The target was an ionisation energy of 4.97 eV, with a tolerance of 0.06 eV, and the candidates were 12 films that contain gallium. Each run used PBEsol in the unnamed plane-wave code and covered a single candidate. From earlier calculations, the band gap was available for all candidates, as shown here.

| candidate | crystal structure | film | band gap (eV) |
|---|---|---|---|
| Ga3In3Sb2As4(010) | Cm | 19.2 Å | 0.273 |
| Al4GaSbAs4(11-20) | R3m | 8.2 Å | 0.845 |
| AlGaIn4As6(010) | Cm | 6.3 Å | 0.371 |
| GaAlN2(11-20) | R3m | 9.4 Å | 2.040 |
| ScZnGaO4(11-20) | R3m | 8.2 Å | 2.526 |
| Ga2AsN(11-20) | P3m1 | 7.2 Å | 0.749 |
| Ga4SbAsP2(010) | Cm | 8.0 Å | 0.906 |
| Zn2GaNO2(100) | Cmc2_1 | 14.4 Å | 1.326 |
| TaGaO4(010) | P2/c | 11.2 Å | 3.177 |
| AlGa2InSb4(11-20) | R3m | 8.8 Å | 0.651 |
| AlGaInSb2P(110) | C222_1 | 11.5 Å | 0.720 |
| Ga5Sb3AsN(100) | – | 8 Å, N at the surface | 0.731 |

For films that contain gallium, earlier results indicated that a larger band gap mostly went with a higher ionisation energy. We used this to choose among the candidates.

1. The first candidate was GaAlN2(11-20), whose ionisation energy came out as 5.74 eV.
2. Since the last result was too high, a candidate with a smaller band gap was taken. For Zn2GaNO2(100) (1.326 eV), 5.73 eV was obtained.
3. The last value exceeded the target, so AlGa2InSb4(11-20), with its smaller band gap of 0.651 eV, was calculated next, giving 4.65 eV.
4. A straight line through the last two results put the target at a band gap of about 0.851 eV. Of the remaining candidates, Al4GaSbAs4(11-20) came nearest, at 0.845 eV, and gave 5.12 eV.
5. Drawing a straight line through the last two results, we estimated that the target lay at a band gap of about 0.783 eV. The closest remaining candidate was Ga2AsN(11-20) (0.749 eV), which gave 4.97 eV.

This crystal fell within the tolerance, so the search was complete after five runs.